**Choosing the pressure that gives Te2C (Pa-3) a target band gap**

We want the pressure that brings the band gap of Te2C (Pa-3) to 0.7 eV, with a tolerance of 0.1 eV. To find it, we run calculations with rev-vdW-DF2 in CP2K at several settings. The available settings are limited to 0, 1.5, 3 and 6 GPa.

At 6 GPa, the first calculation gives 0.3 eV.

We began at one end of the range and got a value below the target. The search can only continue in one direction now. Trying 1.5 GPa gives 0.9 eV.

Drawing a straight line through the last two points, we expect the target near 3.0 GPa. We run the closest setting, 3 GPa, and get 0.7 eV.

That is close enough to the target of 0.7 eV, and we can stop.